Calculations with VASP 6.6.1 at the PBE level are used to find the biaxial strain in the (0001) plane at which AlInO3 (R3c) has a mean nearest-neighbour distance of 1.985 Å ± 0.003 Å. Calculations are available only at 0, +1.5, +3 and +4.5 %.

At 0 %, the first calculation yields 1.951 Å. The current value is too low. Since stretching a crystal usually moves its atoms apart, the next setting is +1.5 %, which gives 1.967 Å. The last two runs, joined by a straight line, give an estimate of +3.2 %. At +3 %, the nearest setting available, the result is 1.984 Å. This is within the tolerance, and the search ends.